## Tuning the volume per atom of AlInP2 (R3m) by strain along [11-20] under uniaxial stress

Runs with r2SCAN in the unnamed plane-wave code are used to find the strain along [11-20] under uniaxial stress at which AlInP2 (R3m) reaches a volume per atom of 23.320 Å³. A deviation of up to 0.030 Å³ is accepted. The settings available for runs are -2.4, -1.2, 0, +1.2 and +2.4 %, and no others.

The search begins with a run at 0 %, which gives 23.058 Å³.

So far the result is too low. Since stretching a crystal usually gives it more volume, the next run uses +1.2 %. The result is 23.189 Å³.

A straight line through the two latest points suggests +2.4 %. Running at +2.4 %, as close as the settings allow, gives 23.313 Å³.

This result meets the target. The search stops after three runs.